## Adjusting share of Al replaced by Ga to reach a set Debye temperature for AlCdBiTe (R3m)

r2SCAN calculations in the unnamed plane-wave code are used to find at which share of Al replaced by Ga the Debye temperature of AlCdBiTe (R3m) equals 179.64 K, within 0.70 K. Calculations can be carried out only at the following settings: 0, 33.3, 66.7 and 100 %.

At 0 %, the first run gives 188.81 K. With the first run at the end of the available range and its result too high, all remaining candidates lie on one side. 66.7 % is tried next and gives 181.38 K. A run further on, at 100 %, follows because the last step went the right way but stopped short. It gives 177.76 K. No setting meets the tolerance. The target of 179.64 K lies between the results for 66.7 % and 100 %, which are neighbouring settings, but neither result is close enough. The closest is 66.7 %, with 181.38 K. A straight line between the two results reaches the target at about 83 %.

Below, each run described above appears in the sequence in which it was performed.

```
share replaced (%)  elastic Debye temperature (K)
0                                          188.81
66.7                                       181.38
100                                        177.76
```